**Which of the crystals of space group P3m1 reaches a target density**

We search among 9 crystals of space group P3m1 for one with a density of 2.3 g/cm³ within 0.1 g/cm³, computing one candidate at a time with rigid-ion Morse in LAMMPS 22 Jul 2025. For each candidate we already know the mean atomic mass, given below:

```json
[
  {"candidate": "TiSn3O8", "mean atomic mass (u)": 44.3},
  {"candidate": "ZrSi2SnO8", "mean atomic mass (u)": 32.8},
  {"candidate": "TiGe3O8", "mean atomic mass (u)": 32.8},
  {"candidate": "Si3SnO8", "mean atomic mass (u)": 27.6},
  {"candidate": "BaSrCaMgSi2O8", "mean atomic mass (u)": 33.8},
  {"candidate": "SiSn3O8", "mean atomic mass (u)": 42.7},
  {"candidate": "SiGe3O8", "mean atomic mass (u)": 31.2},
  {"candidate": "Mg3Zn5O8", "mean atomic mass (u)": 33.0},
  {"candidate": "ZrSi3O8", "mean atomic mass (u)": 25.3}
]
```

Among crystals of space group P3m1, a higher mean atomic mass mostly goes with a higher density, according to earlier results. We use this to pick the next candidate. The search opens with TiGe3O8. Its density is 2.5 g/cm³. This is too high, so we take a crystal with a lower mean atomic mass next: SiGe3O8, whose mean atomic mass is 31.2 u. It gives 2.6 g/cm³. The result for SiGe3O8 moves away from the target, against the rule of thumb. The mean atomic mass is not all that counts. We continue the search. Since the result is too high, we go to a lower mean atomic mass: Si3SnO8, at 27.6 u, gives 2.3 g/cm³. This crystal matches the target of 2.3 g/cm³, and the search stops after three runs.